The target is a maximum zone-centre phonon frequency without LO shift of 247 cm⁻¹, within 10 cm⁻¹, and the candidates are 9 crystals of space group P-6m2 that contain germanium. Calculations with PET-MAD-S 1.6 in UPET 0.3.1 are run for one candidate after another.

Each candidate's mean atomic mass is already known. The table below lists these values.

| candidate | mean atomic mass (u) |
|---|---|
| Pt4Si3Ge3 | 108 |
| HfPt4Ge | 172 |
| Ta2GeSn | 138 |
| MgZr4GeC2 | 61 |
| Pt4GePb | 177 |
| TaNbGe2 | 105 |
| VRuGe | 75 |
| Zr4HgGeC2 | 83 |
| SiGe | 50 |

The choice of candidates is guided by earlier results for crystals of space group P-6m2 that contain germanium: there, a higher mean atomic mass mostly comes with a lower maximum zone-centre phonon frequency without LO shift.

The first calculation is for MgZr4GeC2. Its maximum zone-centre phonon frequency without LO shift comes out as 561 cm⁻¹. To bring the value down, the next candidate should have a higher mean atomic mass. The choice is HfPt4Ge, at 172 u, which gives 180 cm⁻¹. The last two results, joined by a straight line, meet the target at a mean atomic mass of about 152 u. Of the remaining crystals, Ta2GeSn (138 u) is closest. It gives 226 cm⁻¹. By a straight line through the two latest results, the target lies near a mean atomic mass of 122 u. So next is Pt4Si3Ge3, at 108 u: 289 cm⁻¹. The search over four runs did not find the crystal it was looking for. Based on the guiding rule and the values obtained, its mean atomic mass should lie between 108 u and 138 u. No untried candidate falls in this window. The value closest to the aim was 226 cm⁻¹, for Ta2GeSn.